Which of 10 crystals of space group P-4m2 has a minimum direct gap of 3.9 eV, within 0.1 eV? To find out, the minimum direct gap is calculated with G0W0@PBE in VASP, one candidate at a time. The structures themselves come from an earlier relaxation with PBE. We already have the mean atomic mass of each crystal, as listed here.

```
candidate    mean atomic mass (u)
Be2TeS                      44.42
Zr3HfSe8                    90.33
Zn2TeSe                     84.33
ZrTiO4                      33.85
Hf3TiO8                     59.28
Y2AlInN4                    46.96
Al2Ga4Sb3P3                 65.92
Zr3HfO8                     48.35
Al3InAs4                    61.93
Zr3HfS8                     59.05
```

The search is guided by earlier results for crystals of space group P-4m2, in which a higher mean atomic mass usually came with a smaller minimum direct gap. We begin with Be2TeS. Its minimum direct gap comes out as 2.7 eV. The result lies below the target. We move to a crystal with a lower mean atomic mass, ZrTiO4 (33.85 u), and get 3.9 eV. That is close enough to the target to end the search, after two runs, with this crystal.